**Determination of the strain along [001] under uniaxial stress that gives PdPtSiGe (Pmn2_1) a prescribed density**

Calculations with PET-OMat-S in UPET are used to find the strain along [001] under uniaxial stress at which the density of PdPtSiGe (Pmn2_1) comes to 10.456 g/cm³, allowing a deviation of 0.005 g/cm³. The available settings are restricted to -1, 0, +1 and +2 %, and no intermediate values can be computed.

Starting at +2 %, one obtains 10.394 g/cm³. The next run uses +1 % and gives 10.429 g/cm³. This setting was chosen because the value so far was too low, and stretching a crystal usually lowers its density. A straight line through the last two runs reaches the target at about +0.2 %. The nearest available setting is 0 %, which gives 10.459 g/cm³. The deviation from the target is within the tolerance, and the search ends here.